We search for the biaxial strain in the (110) plane that brings the volume per atom of BPO4 (I-4) to 11.25 Å³, with a tolerance of 0.01 Å³. Each run uses MACE-MPA-0 in MACE. The choice of settings is limited to 0, +0.5, +1 and +1.5 %.

The search begins at 0 %, with a result of 11.07 Å³. So far the result is too low. We know that stretching a crystal usually gives it more volume. This points to +1 % as the next setting, which gives 11.25 Å³. This falls within the tolerance. The search is complete after two runs.